Which of 16 films that contain molybdenum gives a density of states near the Fermi level of 0.38 states/eV per atom? We accept results within 0.03 states/eV per atom. Calculations use r2SCAN in the unnamed plane-wave code, one candidate at a time.

For each candidate, the mean nearest-neighbour distance is known from earlier calculations. The table lists these values.

| candidate | crystal structure | film | mean nearest-neighbour distance (Å) |
|---|---|---|---|
| Nb2Mo3(001) | C2/m | 13.7 Å | 2.6649 |
| Co2MoB4(001) | Immm | 12.3 Å | 1.9238 |
| RuW2Mo4(001) | – | 10 Å, Ru at the surface | 2.6118 |
| Ta3WMo2(110) | P4/mmm | 4.5 Å | 2.6585 |
| TiAl4Mo(001) | C2/m | 18.1 Å | 2.6491 |
| Ti3Al2Mo(10-10) | P-3m1 | 3.9 Å | 2.6469 |
| Ni4Mo(101) | I4/m | 11.9 Å | 2.4442 |
| Ti3Ta2Mo5(010) | – | 12 Å, Ta at the surface | 2.6804 |
| NbWMo(001) | – | 10 Å, Mo at the surface | 2.7062 |
| ZrMoN2(11-20) | P-6m2 | 7.4 Å | 2.1048 |
| Ti2MoGe2(101) | P4/mbm | 12.3 Å | 2.5303 |
| Al3Ru4Mo(100) | I4/mmm | 10.6 Å | 2.5576 |
| Zr3W2MoC6(11-20) | – | 9 Å, Mo at the surface | 2.1352 |
| W2Mo(10-10) | CdI2 type | 15.4 Å | 2.6456 |
| Fe3Co5Mo2(110) | – | 10 Å, Mo at the surface | 2.4031 |
| MoAs2(010) | C2/m | 9.8 Å | 2.5410 |

For films that contain molybdenum, earlier results link mean nearest-neighbour distance and density of states near the Fermi level. A larger mean nearest-neighbour distance usually means a higher density of states near the Fermi level. The choice follows that link. For ZrMoN2(11-20), the first candidate, we get 0.70 states/eV per atom. Too high. We move to a smaller mean nearest-neighbour distance and try Co2MoB4(001) (1.9238 Å). The result is 0.36 states/eV per atom. This crystal matches the target within the tolerance. The search is done.